# Selection from crystals of space group P4/nmm by density

Among 16 crystals of space group P4/nmm, one with a density of 8.4 g/cm³, within 0.2 g/cm³, was sought. Each candidate was calculated in turn with PBE in GPAW.

Each candidate's mean atomic mass, known beforehand, is given in the table below.

| candidate | mean atomic mass (u) |
|---|---|
| NaMnAs | 51 |
| ZrGeTe | 97 |
| CuGeO2 | 42 |
| BaTiSnPbO6 | 61 |
| KMgSb | 62 |
| KZn2Ga2 | 62 |
| CaClF | 32 |
| CoNiGe4 | 68 |
| NbAsO5 | 35 |
| Cu2Sb | 83 |
| BeAgP | 49 |
| LiBe2SiGe | 25 |
| CaTiBePb2 | 102 |
| LaPd2Sb2 | 119 |
| NaAuTe | 116 |
| PbClF | 87 |

Earlier results for crystals of space group P4/nmm showed that those with a higher mean atomic mass mostly had a higher density. This guided the choice of candidates.

BeAgP came first and gave a density of 5.6 g/cm³.

This was too low, so a crystal with a higher mean atomic mass came next: PbClF, whose mean atomic mass was 87 u. It gave 6.9 g/cm³.

The result was too low. Next came NaAuTe, with a higher mean atomic mass of 116 u, which gave 7.4 g/cm³.

The value was below the target. A higher mean atomic mass was needed, and LaPd2Sb2, at 119 u, gave 8.5 g/cm³.

Its result matched 8.4 g/cm³ within the tolerance, which made it the crystal looked for.